Using PET-OMAD-S in UPET 0.3.1, I searched for the biaxial strain in the (100) plane at which the calculated strain normal to the plane of CsTlP2S6 (Imm2) equals −0.59 % to within 0.08 %. Calculations can be carried out only at the following settings: -2.4, -1.2, +1.2 and +2.4 %.

I began at −1.2 % and obtained 0.40 %. It is known that a crystal that is stretched in a plane usually gets thinner across it. As my value so far was too high, I moved to +2.4 %, where the calculation gave −0.63 %. The result agrees with the target within the tolerance, and the search was complete after two runs.